Task: find which of 10 crystals of space group P31m has a shear modulus of 34 GPa, within 3 GPa. The shear modulus is calculated for one candidate at a time, with MACE-MPA-0 in MACE.

The candidates and their mean nearest-neighbour distance, as found in earlier calculations, are as follows.

| candidate | mean nearest-neighbour distance (Å) |
|---|---|
| AlGa3In2Sb6 | 2.7067 |
| NbAlN | 2.0580 |
| Al3Ga2InP6 | 2.3989 |
| B6P5N | 1.8428 |
| Al3Ga2InN6 | 1.9353 |
| Al2Ga3InP3N3 | 2.0794 |
| Al6Sb3AsP2 | 2.4727 |
| Al3Ga2InAs6 | 2.4983 |
| Mg3Si2GeN6 | 1.8135 |
| Zn3Be3TeSe3S2 | 2.2667 |

In earlier results for crystals of space group P31m, mean nearest-neighbour distance and shear modulus mostly move in opposite directions. A larger mean nearest-neighbour distance points to a lower shear modulus. The next candidate is picked on that basis.

The first run is on AlGa3In2Sb6. It gives 23 GPa. Too low, so we look for a smaller mean nearest-neighbour distance. Al3Ga2InAs6 has 2.4983 Å. It gives 30 GPa. The last two results, on a straight line, point to a mean nearest-neighbour distance of about 2.3792 Å. Al3Ga2InP6 (2.3989 Å) is nearest and gives 42 GPa. A linear estimate puts the target at about 2.4652 Å in mean nearest-neighbour distance. The nearest candidate left is Al6Sb3AsP2, with 2.4727 Å. Result: 31 GPa. This is the crystal in question, and the search is done.